The task is to find the pressure at which the density of Sb (R-3m) reaches 7.249 g/cm³, within 0.030 g/cm³. PET-OMAD-S calculations in UPET provide the answer. We can run calculations only at 0, 1, 2, 3 and 4 GPa.

At 0 GPa, the first run yields 6.793 g/cm³. The current result is too low, and pressure raises the density. The search therefore tries 2 GPa next and obtains 7.114 g/cm³. A linear estimate from the last two results points to roughly 2.8 GPa, so the next run goes to 3 GPa, the closest available setting, and returns 7.241 g/cm³. This is close enough to 7.249 g/cm³ to meet the tolerance, so no further runs follow.